Screening crystals of space group Fm-3m that contain chlorine for a target maximum zone-centre phonon frequency without LO shift

We search 9 crystals of space group Fm-3m that contain chlorine for one with a maximum zone-centre phonon frequency without LO shift of 319 cm⁻¹, give or take 2 cm⁻¹, running PBE in VASP for one candidate at a time. For guidance we list the known mean atomic mass of each candidate:

```
candidate,mean atomic mass (u)
Cs2YAgCl6,67.5
Cs2CdHgCl6,79.2
Cs2RbYCl6,65.3
Cs2NaLuCl6,67.6
Cs2InAgCl6,70.1
Cs2NaYCl6,59.0
Li6CdCl8,29.2
Rb2MoCl6,53.3
Cs2NaInCl6,61.6
```

Among crystals of space group Fm-3m that contain chlorine, a higher mean atomic mass mostly goes with a lower maximum zone-centre phonon frequency without LO shift, according to earlier results. The search uses this to pick candidates.

Starting candidate Cs2RbYCl6. Result: 273 cm⁻¹.

The result lies below the target. Next is Rb2MoCl6, whose mean atomic mass is lower (53.3 u), and it yields 318 cm⁻¹.

This crystal fits 319 cm⁻¹, so the search closes after two runs.